**Finding the biaxial strain in the (0001) plane that gives GaInSe2 (P3m1) a chosen band gap**

Here we want to know what biaxial strain in the (0001) plane brings the band gap of GaInSe2 (P3m1) to 0.37 eV, within a tolerance of 0.02 eV. Each step is a calculation with optB88-vdW using SIESTA 5.4.2. One detail to keep in mind is that the crystal structures were relaxed with r2SCAN+D3(BJ) before these calculations were made. For this question, the allowed settings are -0.75, 0, +0.75 and +1.5 %. A run at any other setting is not possible.

At -0.75 %, the first run comes out at 0.68 eV.

The first run already used a setting at the end of the range, and its value came out too high. That leaves only the settings on one side of it, so the next run uses +0.75 %. It gives 0.38 eV. That is within the tolerance of the target, so the search is finished.